The goal here is to find the biaxial strain in the (10-10) plane at which ZnCO3 (R-3c) has a density of 4.371 g/cm³, within 0.010 g/cm³. We answer this with PBE, using VASP 6.6.1. The set of allowed settings is limited to -3, -2, -1 and 0 %.

At 0 %, the first run gives a value of 4.244 g/cm³. We know that stretching a crystal usually lowers its density. With the current value too low, this points to -2 % as the next setting, which gives 4.349 g/cm³. We are closer now, but not yet there. Going further in the same direction, to -3 %, yields 4.402 g/cm³. The target 4.371 g/cm³ lies between the results for -3 % and -2 %, which are neighbouring settings, but neither result is within the tolerance. The closest is -2 %, with 4.349 g/cm³. A straight line between the two results reaches the target at about -2.4 %.